The task was to find the pressure at which the volume per atom of Pd2PbO3 (Cmmm) reached 14.39 Å³, within 0.10 Å³. This was determined with PET-MAD-S 1.6 calculations in UPET. No runs could be made outside the settings 0, 4, 8 and 12 GPa.

At 0 GPa, the initial run yielded 14.71 Å³. Because pressure lowers the volume per atom, and because the value so far was too high, the search continued with 8 GPa. This run gave 13.45 Å³. A run at 4 GPa, between 0 GPa and 8 GPa, was made next because the target lay between their results. It gave 14.02 Å³. Although 14.39 Å³ fell between the results for 0 GPa and 4 GPa, neither was within the tolerance, and these two settings were adjacent. The closest run was 0 GPa, which gave 14.71 Å³. By linear interpolation, the target corresponded to about 1.9 GPa.